The aim is to find the share of Si replaced by Ge at which Si2N2O (Cmc2_1) has a transverse speed of sound of 4.54 km/s to within 0.10 km/s. Each run is a PBE calculation in the unnamed plane-wave code. Runs are restricted to 0, 25, 50, 75 and 100 %, with no intermediate settings possible.

The first run, at 100 %, gives 3.67 km/s. At the end of the range, the first run fell short of the target. That leaves the settings on one side only. With 75 %, the result is 4.07 km/s. A linear estimate from the last two points gives about 46 %. The closest setting available, 50 %, gives 4.53 km/s. That matches the target of 4.54 km/s within the tolerance, and the search stops here.